Which of 11 films with (111) faces has a surface energy of 2.3 J/m², within 0.1 J/m², was determined by calculating the surface energy of the candidates one by one with MACE-MPA-0 in MACE.

The following table lists the candidates together with their mean nearest-neighbour distance, taken from earlier calculations.

| candidate | crystal structure | film | mean nearest-neighbour distance (Å) |
|---|---|---|---|
| Au(111) | fcc | 12.0 Å | 2.939 |
| Rh(111) | fcc | 10.9 Å | 2.715 |
| Na2S(111) | antifluorite | 11.3 Å | 2.823 |
| La2MnGa6(111) | Fm-3m | 5.1 Å | 2.638 |
| Mg2Ge(111) | antifluorite | 14.7 Å | 2.743 |
| LiAl3(111) | Cu3Au type | 6.9 Å | 2.820 |
| FeNi3(111) | Cu3Au type | 8.1 Å | 2.446 |
| MnPt3(111) | Cu3Au type | 9.1 Å | 2.746 |
| TaCo3(111) | Cu3Au type | 4.1 Å | 2.478 |
| Mn(111) | fcc | 6.1 Å | 2.518 |
| Te(111) | Pm-3m | 7.3 Å | 3.065 |

Among films with (111) faces, a larger mean nearest-neighbour distance has been found in earlier results to go mostly with a lower surface energy, and the selection was guided accordingly.

The first candidate was Rh(111), for which a surface energy of 2.0 J/m² was obtained. The result lay below the target. Accordingly, a candidate with a smaller mean nearest-neighbour distance was selected, namely La2MnGa6(111) (2.638 Å), which gave 1.0 J/m². The result for La2MnGa6(111) moved away from the target, contrary to the rule of thumb, which indicates that the mean nearest-neighbour distance is not the only factor. The search was nevertheless continued. As the value was too low, FeNi3(111) was taken next because of its smaller mean nearest-neighbour distance of 2.446 Å. A value of 2.3 J/m² was obtained. Since this result lies within the tolerance, the search was concluded with this crystal.